Searching crystals of space group Amm2 for a target bulk modulus

We want to find, among 10 crystals of space group Amm2, one with a bulk modulus of 53.3 GPa give or take 4.0 GPa. Each candidate is calculated in turn using VASP with PBEsol.

Here is the mean nearest-neighbour distance for each candidate, as found in earlier calculations.

| candidate | mean nearest-neighbour distance (Å) |
|---|---|
| La2SiGe | 2.844 |
| Ga4AsP3 | 2.364 |
| Al3BP3N | 1.962 |
| GaIn3P4 | 2.453 |
| VIn2PO8 | 1.705 |
| ZrPN3 | 1.734 |
| B4AsP3 | 1.966 |
| Al4AsP3 | 2.379 |
| AlIn3Sb2P2 | 2.563 |
| TiCrH | 1.824 |

Earlier results for crystals of space group Amm2 show that those with a larger mean nearest-neighbour distance mostly have a lower bulk modulus. This guides which candidate to try next. To begin, we calculate Al4AsP3 and obtain 83.1 GPa. Too high, so we pick a candidate with a larger mean nearest-neighbour distance. AlIn3Sb2P2 has 2.563 Å and gives 55.6 GPa. Since the value is within the tolerance, this is the crystal the search was meant to find.